This section identifies which of 10 crystals of space group P-3m1 has a shear modulus of 45.3 GPa, within 3.0 GPa. The shear modulus is calculated for one candidate at a time with PET-MAD-S 1.6 in UPET 0.3.1. From earlier calculations, the candidates have the following values of mean nearest-neighbour distance.

| candidate | mean nearest-neighbour distance (Å) |
|---|---|
| La3Cd2Hg | 3.348 |
| LiLaCu2P2 | 2.515 |
| Ge3Se2S | 2.772 |
| Ta2SnPbS4 | 2.577 |
| As3Se2S | 2.722 |
| Hf2MoN3 | 2.209 |
| Rb4TiPtF12 | 2.143 |
| AlCu2Ru | 2.586 |
| Hf6CN5 | 2.263 |
| CdAuSn2 | 2.851 |

In earlier work on crystals of space group P-3m1, crystals with a larger mean nearest-neighbour distance were mostly found to have a lower shear modulus. The search uses this tendency to select candidates.

For the first candidate, Hf6CN5, the calculation gives 140.5 GPa. As the result exceeds the target, the next candidate has a larger mean nearest-neighbour distance. This is CdAuSn2, at 2.851 Å, which gives 14.3 GPa. A straight line through the last two results places the target at a mean nearest-neighbour distance of about 2.707 Å. Of the remaining candidates, As3Se2S comes closest (2.722 Å) and gives 21.1 GPa. As the result falls short of the target, the next candidate has a smaller mean nearest-neighbour distance. This is LiLaCu2P2, at 2.515 Å, which gives 45.9 GPa. With its result inside the tolerance, this crystal is the one sought, and no further candidates are examined.